In this exercise, the pressure is varied until the density of LiInO (P4/mmm) lies within 0.030 g/cm³ of 5.874 g/cm³. The density is calculated with PW91 in GPAW. Keep in mind that calculations are possible at 0, 2.5, 5, 7.5 and 10 GPa only.

A first calculation at 2.5 GPa yields 5.696 g/cm³. So far the result is too low, and it is known that pressure raises the density. The search therefore continues with 7.5 GPa and obtains 6.032 g/cm³. A straight line through the last two runs reaches the target at about 5.1 GPa. The nearest available setting is 5 GPa, which gives 5.873 g/cm³. The target of 5.874 g/cm³ is now met within the tolerance, and the search is complete.